# A target effective electron mass among crystals of four elements

Using VASP with PBE+U, the workflow calculates the effective electron mass of 11 crystals of four elements one by one until it finds a value of 0.27 mₑ, within 0.04 mₑ. Structural relaxation was carried out earlier with PBE, and the relaxed structures served as input for these calculations. For each candidate, the band gap is known from previous calculations. The values are as follows.

| candidate | band gap (eV) |
|---|---|
| ZrHf2GeO8 (P2) | 3.66 |
| ZrHf2TiO8 (P2) | 3.26 |
| SrAl2SnO6 (Imm2) | 1.28 |
| La2ScAlO6 (P4/mmm) | 2.94 |
| ScInCu2O4 (P312) | 1.47 |
| ZrHf2SiO8 (P2) | 3.70 |
| SrZrAl2O6 (Imm2) | 3.54 |
| ZrHf2VO8 (Pmm2) | 0.42 |
| TiMn2SnO6 (R3) | 1.88 |
| ZrTiMn2O6 (R3) | 2.79 |
| Zn6Hg2SeS7 (P3m1) | 0.85 |

For crystals of four elements, a larger band gap has mostly been found together with a larger effective electron mass in earlier results. The search uses this to decide which candidate to calculate next.

1. The first calculation, for ZrHf2TiO8, yields 0.91 mₑ.
2. This is too high, so the next candidate should have a smaller band gap. The choice is TiMn2SnO6, whose band gap is 1.88 eV, and it gives 0.49 mₑ.
3. A linear estimate based on the last two results points to a band gap of about 1.16 eV, so SrAl2SnO6, whose band gap of 1.28 eV is nearest among those left, is calculated next. It gives 0.29 mₑ.

This crystal satisfies the target within the tolerance, which ends the search after three runs.